The question is which pressure brings the change in volume per atom of Fe3Ni (Fm-3m) to −4.54 %, within 0.20 %. Calculations with PBEsol in VASP 6.6.1 answer it. The set of possible settings is limited to 3, 6, 9 and 12 GPa.

At 9 GPa, the first result is −3.91 %. The result lies above the target. With one point, the trend is unknown. The next run, at 6 GPa, gives −2.69 %. Wrong direction. The next setting, 12 GPa, lies on the other side. It yields −5.08 %. The search finds no suitable setting. 9 GPa and 12 GPa are adjacent, and −4.54 % lies between their results. Both miss the tolerance. The best of the two is 12 GPa, at −5.08 %. A linear estimate places the target at about 10.6 GPa.